### Locating a target band gap among crystals that contain indium

Calculations with PBEsol in VASP 6.6.1, one candidate at a time, are to find which of 8 crystals that contain indium has a band gap of 1.619 eV within 0.060 eV. The mean nearest-neighbour distance of each candidate, known from earlier calculations, is listed below.

```
candidate    structure  mean nearest-neighbour distance (Å)
InAgSi            I4mm                                 2.84
AlGa2In2N5        R-3m                                 2.15
Ga2In8As8PN         C2                                 2.47
GaInSbP         Pmn2_1                                 2.49
Ga2In3P5         I-4m2                                 2.46
LiInSe2          I-42d                                 2.54
Al2In2SbP3        Cmm2                                 2.47
GaInBi2O6           R3                                 2.10
```

Earlier results for crystals that contain indium show that those with a larger mean nearest-neighbour distance mostly have a smaller band gap. The choice of candidate follows this rule. The first candidate is Ga2In3P5, with a band gap of 0.860 eV. This result is too low, so a crystal with a smaller mean nearest-neighbour distance is taken next: AlGa2In2N5, with a mean nearest-neighbour distance of 2.15 Å. It gives 0.896 eV. The result is too low, which points to a smaller mean nearest-neighbour distance. The next candidate is therefore GaInBi2O6, with a mean nearest-neighbour distance of 2.10 Å, and it gives 1.626 eV. The crystal sought is thus found, its value meeting the target of 1.619 eV within the tolerance.